Matching a set ionisation energy: survey of films that contain nitrogen

The task is to find which of 12 films that contain nitrogen has an ionisation energy of 3.74 eV, to within 0.10 eV. The ionisation energy is calculated for one candidate at a time with r2SCAN+D3(BJ) in the unnamed plane-wave code. The mean nearest-neighbour distance of each candidate is known from earlier calculations and is listed below.

```
candidate        crystal structure                    film  mean nearest-neighbour distance (Å)
Si6Sb2N4O3(010)                  –  8 Å, Sb at the surface                               1.7486
ZnSiN2(11-20)                 P3m1                   4.6 Å                               1.7447
Ca2PN3(001)                   Cmce                  11.2 Å                               1.8729
NaScZn4N4(100)                P2/m                   5.8 Å                               2.0483
Sc4InN5(100)                  C2/m                  18.4 Å                               2.1495
ScInN2(11-20)                 R-3m                  11.5 Å                               2.1868
In5AsP3N(010)                 Imm2                   8.2 Å                               2.4181
Si2N2O(010)                      –   8 Å, N at the surface                               1.6406
Si3N4(0001)                 P6_3/m                   4.4 Å                               1.6594
ScN(001)                 rock salt                   6.8 Å                               2.1946
Sc4AlGaN6(010)                C2/m                  13.8 Å                               2.0980
AlN(11-20)                P6_3/mmc                   6.6 Å                               1.8731
```

The selection draws on earlier results for films that contain nitrogen, in which a larger mean nearest-neighbour distance has mostly been accompanied by a lower ionisation energy.

1. The first candidate is AlN(11-20), with an ionisation energy of 5.04 eV.
2. Since the value is too high, the search moves to a larger mean nearest-neighbour distance and takes Sc4InN5(100) (2.1495 Å), which yields 3.28 eV.
3. From the last two results, a linear estimate puts the target at a mean nearest-neighbour distance of roughly 2.0773 Å. Among those left, Sc4AlGaN6(010) is nearest with 2.0980 Å. It yielded 3.40 eV.
4. This is below the target, so a crystal with a smaller mean nearest-neighbour distance was chosen next: NaScZn4N4(100), whose mean nearest-neighbour distance is 2.0483 Å. It gives 3.68 eV.

The result lies within tolerance of the target of 3.74 eV, so the search closes with this crystal.